Among 11 crystals that contain tin, we look for one with a band gap of 3.569 eV ± 0.100 eV. Candidates are calculated one by one with r2SCAN in VASP. Structures had been relaxed with LDA before these calculations. For all candidates, the mean atomic mass is already available:

```
candidate           mean atomic mass (u)
CdSnN2 (R3m)                       64.78
Co3Ag3Sn2 (R3m)                    92.23
Be2SiSnN4 (I-42m)                  27.61
Cs2SnCl6 (Fm-3m)                   66.36
SnO2 (I4_1/amd)                    50.24
BaSn3 (P6_3/mmc)                  123.37
Mg2GeSnO6 (R3)                     33.59
GeSn (R-3m)                        95.67
HfGeSn2O8 (Cmm2)                   51.38
Si3Sn2Pb3 (P3m1)                  117.91
Sr3Ti2SnO9 (P-3m1)                 41.42
```

Since earlier results for crystals that contain tin mostly pair a higher mean atomic mass with a smaller band gap, the search is guided by the mean atomic mass. First candidate: SnO2, with 2.415 eV. To raise the result, the next crystal has a lower mean atomic mass: Be2SiSnN4, 27.61 u, giving 3.516 eV. The search is over: this is the crystal sought. Total: two runs.